### Biaxial strain in the (100) plane as a means of setting the strain normal to the plane of Si3Ge4Sn3 (Cm)

At which biaxial strain in the (100) plane does the strain normal to the plane of Si3Ge4Sn3 (Cm) come to 1.63 %, within 0.20 %? This question is addressed by GFN1-xTB calculations performed with tblite. No settings other than -1.6, -0.8, +0.8 and +1.6 % were included in the calculations.

At +0.8 %, the first run returns -0.76 %. The present value is too low. Because a crystal that is stretched in a plane usually gets thinner across it, the appropriate next setting is -0.8 %, and this yields 0.75 %. A linear estimate based on the last two runs places the target near -1.73 %. The closest setting available is -1.6 %, which yields 1.53 %. This value meets the target within the tolerance, and no further calculations are required.